The task is to identify, among 10 crystals of space group P-3m1, a crystal whose minimum direct gap equals 2.48 eV within 0.06 eV. Calculations are performed with r2SCAN in GPAW 26.7.0 for one candidate at a time. All calculations start from crystal structures that had been relaxed beforehand with rev-vdW-DF2. The following table lists the mean atomic mass of each candidate, which is already known.

| candidate | mean atomic mass (u) |
|---|---|
| Sc2GeSb2Te7 | 108 |
| Hf2TiSe6 | 98 |
| GeSiC2 | 31 |
| Sc2GeSb2Se7 | 80 |
| Sc2GeSb2S7 | 53 |
| AlBN2 | 16 |
| Y2Ge2Te5 | 107 |
| ZrHfSe4 | 98 |
| SiSnC2 | 43 |
| GeBi4Te7 | 150 |

The choice of candidate follows a trend seen in earlier results for crystals of space group P-3m1: where the mean atomic mass is higher, the minimum direct gap is mostly smaller.

1. The first candidate is SiSnC2, for which the minimum direct gap comes out as 1.33 eV.
2. This is too low, so the next candidate should have a lower mean atomic mass. We choose AlBN2, whose mean atomic mass is 16 u, and obtain 2.51 eV.

This lies within the tolerance around the target of 2.48 eV, so this crystal is the one sought, found after two runs.